At what biaxial strain in the (001) plane does VC (rock salt) have an in-plane stress of -4.41 GPa, within 0.90 GPa? Calculations with GFN1-xTB in tblite 0.8.0 answer this. Runs exist for -2, -1, +1 and +2 % only.

The first run, at -2 %, gives -9.78 GPa.

At this point the value is too low. From physics, more stretching needs more tensile stress, so -1 % comes next, with a result of -4.67 GPa.

That result meets the target of -4.41 GPa within the tolerance, so no further runs are needed.